The question is which of 11 crystals that contain yttrium has an effective electron mass of 0.465 mₑ, within 0.040 mₑ. I calculated the effective electron mass one candidate at a time with r2SCAN in the unnamed code.

For each candidate, the band gap is known from earlier calculations and is shown below.

```
candidate                 band gap (eV)
YSc2Al2N5 (R3m)                   0.711
Y3Sc2InN6 (P3m1)                  0.871
La5YO9 (Cm)                       4.272
Y3AlInN5 (Imm2)                   1.348
YAlO3 (cubic perovskite)          3.412
Cs2LiYCl6 (Fm-3m)                 5.463
YSc2In2N5 (R3m)                   1.597
Y2ScGaN4 (R-3m)                   0.973
YSc2Ga2N5 (R3m)                   1.219
Y5In3O12 (P1)                     3.750
Y2ScCu2AgO6 (C2)                  2.686
```

For crystals that contain yttrium, earlier results show that those with a larger band gap mostly have a larger effective electron mass, so I used that to guide the choice.

First I calculated Y2ScCu2AgO6 and got 0.736 mₑ.

Since the value is too high, the next choice is YSc2In2N5, whose band gap is smaller at 1.597 eV. The result is 0.584 mₑ.

Linearly, the last two results point to a band gap of about 0.744 eV. The nearest remaining crystal is YSc2Al2N5 with 0.711 eV. It comes out at 0.351 mₑ.

A linear estimate from the last two results gives a band gap of roughly 1.144 eV, so I went with YSc2Ga2N5 (1.219 eV), the closest left, and got 0.450 mₑ.

So this is the crystal I was looking for.